## Finding the pressure that gives Na2O (antifluorite) the wanted lattice parameter a

The task is to find the pressure that brings the lattice parameter a of Na2O (antifluorite) to 5.310 Å, within 0.010 Å, using r2SCAN in GPAW 26.7.0. Our options for the calculation are 0, 2.5, 5 and 7.5 GPa. Any answer has to be one of these.

The first run, at 0 GPa, gives 5.515 Å. We are too high at this point. The physics helps here: pressure usually shortens the lattice parameters. So we move to 2.5 GPa, and that gives 5.436 Å. If the change were linear, the target would be at about 6.5 GPa. Nearest to that is 7.5 GPa, and the run there gives 5.313 Å. So we are within the tolerance of the target and can stop here.